The question here is at which biaxial strain in the (0001) plane the maximum zone-centre phonon frequency without LO shift of GaN (wurtzite) reaches 670.3 cm⁻¹, within 1.0 cm⁻¹, and calculations with PBEsol in VASP are used to answer it. Runs are possible at no settings other than -1.5, -0.75, 0, +0.75 and +1.5 %, so the question can be answered only to within the spacing of this set.

The search opens with a run at 0 %, which gives 677.1 cm⁻¹. As the result is too high and one run is not enough to tell the direction, we try -0.75 % next, which gives 684.0 cm⁻¹. Taking the last two results as lying on a straight line gives an estimate of about +0.74 % for the target. The closest setting available is +0.75 %, where the calculation gives 670.9 cm⁻¹. The value is within the tolerance, so the search stops at this point.